At which pressure does the volume per atom of ScAuSn2O6 (Pmm2) come to 12.953 Å³, within 0.070 Å³? Calculations with PBEsol in VASP 6.6.1 answer this. Runs are available only at the following settings: 0, 2.5, 5, 7.5 and 10 GPa.

Starting at 0 GPa, the calculation gives 13.482 Å³.

So far the result is too high. It is known that pressure lowers the volume per atom, which points the search toward 2.5 GPa. That run gives 13.143 Å³.

A linear estimate based on the last two runs suggests 3.9 GPa. Since 5 GPa is the nearest setting available, that is where the next run goes. It gives 12.818 Å³.

No setting meets the tolerance. The target of 12.953 Å³ lies between the results for 2.5 GPa and 5 GPa, but neither is close enough. The closest is 5 GPa, with 12.818 Å³. A straight line between the two results reaches 12.953 Å³ at about 4.0 GPa.